## Search over strain along [010] under uniaxial stress for a target volume per atom of Co5NiRu (Cm)

The strain along [010] under uniaxial stress is sought at which the volume per atom of Co5NiRu (Cm) comes to 11.314 Å³, to within 0.010 Å³. Runs use PBE with the unnamed code. The entries for this crystal cover -2.4, -1.2, 0, +1.2 and +2.4 % and no other settings.

At 0 %, the starting point, the result is 11.369 Å³. The current result is too high, and stretching a crystal usually gives it more volume. The search therefore moves to -2.4 %. This gives 11.270 Å³. By linear estimate from the last two runs, the target lies near -1.3 %. The run at -1.2 %, the closest setting available, gives 11.319 Å³. With this run the target of 11.314 Å³ is reached within the tolerance, after three runs in all.